This section looks for a crystal among 9 crystals that contain tungsten whose minimum direct gap is 1.09 eV, give or take 0.03 eV. Candidates are calculated one by one with LDA in GPAW. The crystal structures had been relaxed beforehand with r2SCAN+rVV10. The mean atomic mass is already known for each candidate and is listed below.

| candidate | structure | mean atomic mass (u) |
|---|---|---|
| WS2 | P6_3/mmc | 82.65 |
| WMo3Se8 | Pmm2 | 91.95 |
| WTe2 | P6_3/mmc | 146.35 |
| W2Te3S | Cm | 130.42 |
| WSe2 | P6_3/mmc | 113.93 |
| WMoO6 | Pm | 46.97 |
| W2TeSe3 | P3m1 | 122.03 |
| W4Te7Se | Cm | 142.29 |
| W4Te7Se | P3m1 | 142.29 |

Earlier work on crystals that contain tungsten suggests a helpful rule for them: where the mean atomic mass is higher, the minimum direct gap is mostly smaller. This guides the choice. Our first calculation, for WSe2, yields 1.47 eV. That is too high, so we turn to a crystal with a higher mean atomic mass: W4Te7Se (Cm), whose mean atomic mass is 142.29 u. It gives 0.88 eV. A straight line through the last two results puts the target at a mean atomic mass of about 132.20 u. Of the remaining candidates, W2Te3S (130.42 u) comes closest, and it gives 1.00 eV. The last two results, joined by a straight line, suggest a mean atomic mass of about 121.52 u. The closest remaining match is W2TeSe3, with 122.03 u, giving 1.08 eV. This crystal fits the target of 1.09 eV, which ends the search.